Question: at which strain along [010] under uniaxial stress does the minimum direct gap of Sn2SeS3 (Pmc2_1) reach 0.882 eV, within 0.003 eV? The answer is obtained from PBE+D3(BJ) calculations in VASP 6.6.1. Calculations are available only at -2, -1, 0, +1 and +2 %.

At 0 %, the calculation yields 0.848 eV.
This is too low. The direction of the dependence is not yet known, so a second run is made at +1 %. It gives 0.872 eV.
Right direction, insufficient step. Continuing to +2 % gives 0.880 eV.
This is within the tolerance of the target, and the search ends.